Target for this series: a volume per atom of 18.366 Å³ for In3Cu2 (C2/m), within 0.080 Å³, by adjusting the pressure. Calculations are done with PBEsol in the unnamed plane-wave code. Only the settings 0, 2.5, 5 and 7.5 GPa were available for the calculations.

Starting at 0 GPa, the calculation yielded 18.942 Å³. The present result is too high, and because pressure lowers the volume per atom, the appropriate side of the range is clear. The next run, at 2.5 GPa, returned 18.322 Å³. This result falls within the accepted tolerance around the target of 18.366 Å³. No further setting was tested. Interpolation between the runs places exactly 18.366 Å³ near 2.32 GPa.